## Finding the biaxial strain in the (0001) plane that gives WMoSe2S2 (P-6m2) a target in-plane stress

The aim of this search is to find the biaxial strain in the (0001) plane at which the in-plane stress of WMoSe2S2 (P-6m2) reaches 6.66 GPa, within 0.80 GPa. Each run is a PBE+D3(BJ) calculation in VASP. No run can be made at settings other than -3, -1.5, +1.5 and +3 %.

At −3 %, the first calculation gives −8.77 GPa. Because more stretching needs more tensile stress, and the value so far is too low, the workflow moves to +1.5 %. This run gives 3.67 GPa. A straight line through the last two runs reaches the target at about +2.6 %. The nearest available setting is +3 %, which gives 6.95 GPa. This result is within the tolerance, so the search ends here.